A target basal-plane product of resistivity and mean free path of 11.550 ×10⁻¹⁶ Ω m², with a tolerance of 0.020 ×10⁻¹⁶ Ω m², is set for NbSe2 (P6_3/mmc). The required pressure is located by calculations with PBE+D3(BJ) in VASP. Only the settings 0, 1, 2 and 3 GPa are available for runs.

The first run, at 0 GPa, gives 11.948 ×10⁻¹⁶ Ω m². The first run was made at one end of the available settings, and its value was too high. Only settings on one side remain, so 1 GPa was run next. It gave 11.836 ×10⁻¹⁶ Ω m².

By linear estimate, the target should be reached at about 3.6 GPa. The next run is therefore made at 3 GPa, which gives 11.538 ×10⁻¹⁶ Ω m². The tolerance is met, and the search is concluded after three runs.